Goal: a volume per atom of 16.97 Å³ (tolerance 0.03 Å³) for Zr2HfTiSi4 (Pm), by adjusting the biaxial strain in the (100) plane. Method: MACE-MPA-0 in MACE. Calculations can be carried out at 0, +0.8, +1.6 and +2.4 % and at no other setting.

At 0 %, the first result was 16.78 Å³.

The value so far is too low. Since stretching a crystal usually gives it more volume, I moved to +0.8 %, which gave 16.98 Å³. At +0.8 % I obtained 16.98 Å³, which meets the target. In total I needed two runs.